Finding the biaxial strain in the (001) plane that gives ScIn3Cu4O8 (C2/m) a chosen density

For ScIn3Cu4O8 (C2/m), we look for the biaxial strain in the (001) plane that gives a density of 5.665 g/cm³, to within 0.008 g/cm³. Each run is a PBE calculation in GPAW. Only the settings -1.6, -0.8, 0, +0.8 and +1.6 % are open to calculation, and no values in between can be tried.

Starting at 0 %, we find 5.746 g/cm³. So far the value is too high. Physics gives a clear hint here: stretching a crystal usually lowers its density. Following that hint, we move to +1.6 % and obtain 5.664 g/cm³. The search is finished, since this value is close enough to 5.665 g/cm³. It took two runs.